We have 13 crystals that contain iron and want the one with a transverse speed of sound of 3.59 km/s, allowing 0.06 km/s. The transverse speed of sound is calculated with MACE-MPA-0 in MACE 0.3.16 for one candidate at a time.

From earlier calculations we already know the volume per atom of every candidate. Here they are:

| candidate | volume per atom (Å³) |
|---|---|
| Fe4CoNi3 (R3m) | 11.593 |
| Fe2BSb (P2_1) | 13.904 |
| Fe3Ni5Pt3Ir (Pmmm) | 12.920 |
| MnFe5Co2NiPt (Pm) | 12.179 |
| Fe2Ni3Pt2 (I4/mmm) | 12.828 |
| MnFeNiPt (Cmmm) | 13.102 |
| FeNi2 (CdI2 type) | 11.280 |
| Al2Fe6C (P4/mmm) | 10.988 |
| MnFe2Ni2Pt3 (Pmmm) | 13.499 |
| NaLiFe4O6 (P-3m1) | 10.673 |
| AlFe6Ge2 (P-62m) | 12.526 |
| Mn2FeSb (F-43m) | 13.574 |
| CrFeO3 (R32) | 10.505 |

For crystals that contain iron, a larger volume per atom mostly goes with a lower transverse speed of sound, according to earlier results. This helps us decide which candidate to try. Starting with MnFe5Co2NiPt, we get a transverse speed of sound of 2.40 km/s. Since we are below the target, we move to a smaller volume per atom and try CrFeO3, with a volume per atom of 10.505 Å³. This gives 3.61 km/s. The result is within the tolerance, and this crystal is the one the search was after.